## Search among crystals of space group C2/m for a given transverse speed of sound

Question: which of 8 crystals of space group C2/m has a transverse speed of sound of 2.2 km/s, within 0.1 km/s? The transverse speed of sound is calculated with PET-OMAD-S in UPET, one candidate at a time. Each candidate is listed with its mean atomic mass, which is already known.

| candidate | mean atomic mass (u) |
|---|---|
| AlIn2Cu3O6 | 45.3 |
| YScIn2N4 | 52.4 |
| Y2Sc2AlN5 | 36.5 |
| Y2Sc2GaN5 | 40.7 |
| ZnSn2Pb3Te6 | 140.8 |
| Y2Sc2InN5 | 45.3 |
| Ta2Nb3WC6 | 74.7 |
| Sc2Ga2InN5 | 41.4 |

The selection uses a trend seen in earlier results for crystals of space group C2/m: a higher mean atomic mass mostly comes with a lower transverse speed of sound. Run 1: Sc2Ga2InN5, transverse speed of sound 4.1 km/s. Above target, so the next choice is Ta2Nb3WC6, with a higher mean atomic mass of 74.7 u. It yields 3.4 km/s. By a linear estimate, the target corresponds to a mean atomic mass of roughly 131.8 u. Of those left, ZnSn2Pb3Te6, at 140.8 u, is the closest and yields 1.6 km/s. The closest result was that of ZnSn2Pb3Te6, 1.6 km/s. By the computed values and the search rule, the wanted mean atomic mass lies between 74.7 u and 140.8 u. The list of untried candidates contains none in this range, and the search ends here without a match.